**Searching crystals of three elements for a target cohesive energy**

Using PBEsol in VASP 6.6.1, we calculate the cohesive energy of 10 crystals of three elements one by one until one reaches 5.1 eV/atom, within 0.1 eV/atom. Before these calculations, the structures had been relaxed with another method, r2SCAN. The mean atomic mass of each candidate is already known and is listed in the table below.

```
candidate   structure  mean atomic mass (u)
Ca2MgO3         P-3m1                 25.41
ZnCN2            R-3m                 26.35
GaAgO2           R-3m                 52.40
AlCuS2           R-3m                 38.66
AlBiO3            R3c                 56.79
ZnBeSe2           R3m                 58.08
SnSeS      I2_12_12_1                 76.58
AgGaS2           P3m1                 60.43
CdCN2            R-3m                 38.11
LiAlS2          I-42d                 24.51
```

To choose among the candidates, we use what earlier results for crystals of three elements show: a higher mean atomic mass mostly comes with a lower cohesive energy.

The search starts with Ca2MgO3, which gives 5.6 eV/atom. The value is too high. A higher mean atomic mass should help, so CdCN2 (38.11 u) is next. Its result is 5.0 eV/atom. This crystal meets the target of 5.1 eV/atom, and the search stops after two runs.